# Dependence of the band gap of Te (P3_121) on the biaxial strain in the plane normal to [001]

The question here is which biaxial strain in the plane normal to [001] gives Te (P3_121) a band gap of 0.68 eV, within 0.02 eV. It is answered by a series of r2SCAN calculations in the unnamed plane-wave code. Calculations are available only at the settings -2.56, -2.35, 0, +0.17, +0.61, +1.64, +3.38 and +3.71 %.

The search begins at 0 %, where the result is 0.54 eV. This is too low. A single run does not show which way the setting should move, so a second run is made at +0.17 %. It gives 0.55 eV. The last two results, joined by a straight line, point to about +2.38 %. Since the nearest available setting is +1.64 %, the next run is made there. It gives 0.67 eV. This meets the target of 0.68 eV within the tolerance, and the search concludes after three runs.

The table below lists all runs described above, in the order in which they were carried out.

| strain (%) | band gap (eV) |
|---|---|
| 0 | 0.54 |
| 0.17 | 0.55 |
| 1.64 | 0.67 |